## Tuning the transverse strain of Ba2TiSnO6 (Amm2) by strain along [001] under uniaxial stress

The aim is to find the strain along [001] under uniaxial stress at which Ba2TiSnO6 (Amm2) has a transverse strain of −0.17 %, to within 0.03 %. Calculations were carried out with PBE in VASP. Results can be obtained at -2, -1, +1 and +2 %, but not at intermediate or further settings.

The search begins at +2 %, where the result is −0.32 %.

So far the value is too low. It is known that a crystal that is stretched in one direction usually shrinks across it. The search therefore continues with −1 %, and the result is 0.18 %.

According to a straight line through the last two values, the target should be met at roughly +1.1 %. The run at +1 %, the nearest setting available, gives −0.17 %.

The result is within the tolerance, so no further runs are needed. The search required three runs in total.